## Biaxial strain in the (10-10) plane required for a target band gap in BN (wurtzite)

The biaxial strain in the (10-10) plane that brings the band gap of BN (wurtzite) to 4.83 eV ± 0.01 eV is sought, using PBEsol in GPAW 26.7.0. Permitted settings for the runs are -3, -2, -1 and 0 %. Intermediate values are not available.

The first run, at 0 %, gives 4.95 eV. The first run already used a setting at the end of the range, and its value came out too high. That leaves only the settings on one side of it, so the next run uses -1 %. It gives 4.89 eV. From a straight line through the last two points, the target lies near -2.0 %. At -2 %, the nearest setting, the result is 4.83 eV. With this result inside the tolerance, the search ends. It took three runs.